**Selecting a crystal with a prescribed effective electron mass from crystals that contain scandium**

This section searches 14 crystals that contain scandium for an effective electron mass of 0.298 mₑ, with a tolerance of 0.030 mₑ. Each candidate is calculated in turn with PBE using Quantum ESPRESSO. Earlier calculations provide the minimum direct gap for all candidates. These values are collected below.

```
candidate   structure  minimum direct gap (eV)
ScInN2            R3m                    1.265
LuScTa2O8        Imm2                    3.539
ScPb2BiO6       Fm-3m                    1.783
Sc3GaInN5         R3m                    1.760
Sc4InN5          C2/m                    1.361
CaSc2ZrO6          R3                    4.385
Sc2BeP2S        P-6m2                    1.123
Sc2AlInN4        P2/m                    1.547
ScGaInN3         I4mm                    0.971
Sc3InN4          Cmmm                    0.805
YSc6InN8         Pmm2                    0.356
ScGaO3             Cm                    2.824
ScAl2In2N5        R3m                    1.082
Sc2Ga2InN5       R-3m                    1.455
```

For crystals that contain scandium, earlier results indicate that the minimum direct gap and the effective electron mass mostly rise together: a larger minimum direct gap tends to accompany a larger effective electron mass. The choice of candidates follows this.

The first candidate is Sc2AlInN4, with an effective electron mass of 0.520 mₑ.

To bring the value down, the next candidate is Sc2BeP2S, with a smaller minimum direct gap of 1.123 eV. Its result is 0.624 mₑ.

With Sc2BeP2S, the result moved away from the target. The minimum direct gap is therefore not all that counts, and further candidates are needed. Because the result is too high, YSc6InN8 is calculated next. Its minimum direct gap of 0.356 eV is smaller, and it yields 0.279 mₑ.

This is the crystal that was looked for, and the search ends.